For W3MoS8 (Imm2), the pressure is sought at which a band gap of 1.276 eV is obtained, with a tolerance of 0.020 eV. All runs were carried out with HSE06 in VASP. Prior to these calculations, all structures had been relaxed with r2SCAN+D3(BJ). Runs can be carried out at 0, 2, 4 and 8 GPa and at no other settings.

The search is started at 0 GPa, which yields 1.475 eV. Since the value at the extreme setting used first was too high, the search was continued on the only remaining side, with 2 GPa. A value of 1.374 eV was obtained.

Assuming a linear dependence between the last two points, the target would be reached at about 3.9 GPa. At 4 GPa, the nearest setting available, 1.273 eV is obtained. This result meets the target within the tolerance. The search was accordingly concluded, three runs having been made in all.